### Finding the biaxial strain in the (0001) plane that gives BP (wurtzite) the wanted density

The goal is a density of 3.017 g/cm³ for BP (wurtzite), within 0.010 g/cm³. We vary the biaxial strain in the (0001) plane and calculate each setting with PBE in Quantum ESPRESSO. We can run the calculations only at -2, -1, 0, +1 and +2 %.

Our first run uses 0 % and returns 2.954 g/cm³.

So far the result is too low. We know that stretching a crystal usually lowers its density, so the next run uses -2 % and gives 3.068 g/cm³.

The linear estimate from the last two runs points to about -1.1 %, so we run the nearest setting, -1 %, and get 3.010 g/cm³.

This lies within the tolerance, so the search stops here after three runs.